Locating the pressure at which Sc2SiGeO7 (Cm) attains a target lattice parameter a

Calculations with rigid-ion Morse, performed in LAMMPS, are used to determine the pressure at which the lattice parameter a of Sc2SiGeO7 (Cm) equals 6.2939 Å to within 0.0090 Å. Within this study, a crystal can be evaluated at 0, 4, 8 and 12 GPa only.

A first calculation is made at 0 GPa and returns 6.4307 Å.

The result up to this point is too high. Given that pressure usually shortens the lattice parameters, the setting 8 GPa is examined next. It gives 6.2984 Å.

The target is reached at 8 GPa, where the calculated value is 6.2984 Å.